Adjusting the biaxial strain in the (0001) plane to set the volume per atom of Al2Se3 (R3)

We sought the biaxial strain in the (0001) plane at which the volume per atom of Al2Se3 (R3) reaches 25.54 Å³, within 0.04 Å³, using SevenNet-0 calculations in SevenNet. Runs can be carried out only at 0, +0.75, +1.5 and +2.25 %, with no intermediate settings.

The search starts at +1.5 % with a result of 26.06 Å³. It is known that stretching a crystal usually gives it more volume. As the value reached so far is too high, the search moves to the side this points to, where +0.75 % gives 25.79 Å³. According to a linear estimate from the last two runs, the target is reached at about +0.06 %. At 0 %, the closest available setting, we find 25.52 Å³. With this result inside the tolerance, the search stops, having taken three runs in total.